Finding the biaxial strain in the (110) plane that gives Co3Ni2Si10 (I4/mmm) the right volume per atom

To settle which biaxial strain in the (110) plane yields a volume per atom of 12.972 Å³ for Co3Ni2Si10 (I4/mmm), within 0.010 Å³, a series of MACE-MPA-0 calculations was run in MACE. Because runs can only be performed at -2.4, -1.6, -0.8 and 0 %, the question comes down to choosing among these settings.

The first run, at 0 %, gives 13.102 Å³. It is known that stretching a crystal usually gives it more volume. Since the value found so far is too high, the search shifts accordingly to -1.6 %, where the result is 12.967 Å³. That falls inside the tolerance, which brings the search to a close. To reach exactly 12.972 Å³, interpolation between the runs points to about -1.541 %.